To find which of 8 crystals that contain palladium reaches a bulk modulus of 150 GPa within 6 GPa, the bulk modulus is calculated for one candidate after another with r2SCAN+rVV10 in the unnamed plane-wave code.

Candidates and their mean nearest-neighbour distance, from prior calculations:

| candidate | mean nearest-neighbour distance (Å) |
|---|---|
| CaPd5 (P6/mmm) | 2.7165 |
| ZrPdS4 (P2/m) | 2.4512 |
| HfPdS4 (P2/m) | 2.4433 |
| AuPd (P4/mmm) | 2.8130 |
| Au3Pd (Cu3Au type) | 2.8607 |
| CaPd5Se (P4/mmm) | 2.6256 |
| AuPd3 (Cu3Au type) | 2.7873 |
| LaPd5 (P6/mmm) | 2.7422 |

The choice follows a trend seen in earlier results for crystals that contain palladium: where the mean nearest-neighbour distance is larger, the bulk modulus is mostly higher.

The search starts with CaPd5, which gives 136 GPa.

To bring the value up, LaPd5 is taken next, with a larger mean nearest-neighbour distance of 2.7422 Å. It gives 147 GPa.

It matches the target of 150 GPa. Search complete after two runs.